Tuning the density of Sr2CaTi3O9 (Cmmm) through the strain along [010] under uniaxial stress

Our aim is a density of 4.65 g/cm³ for Sr2CaTi3O9 (Cmmm), within 0.01 g/cm³, by choosing the strain along [010] under uniaxial stress. We find the right setting through rigid-ion Morse calculations done with LAMMPS 22 Jul 2025. Keep in mind that runs are possible at -2, -1, 0, +1 and +2 % and at no other settings.

We begin at +1 %, which gives 4.68 g/cm³.

The result is too high. Physics helps with the next choice here: stretching a crystal usually lowers its density. Following this, we move to +2 %, which gives 4.65 g/cm³. This value is close enough to the target, so the search is finished.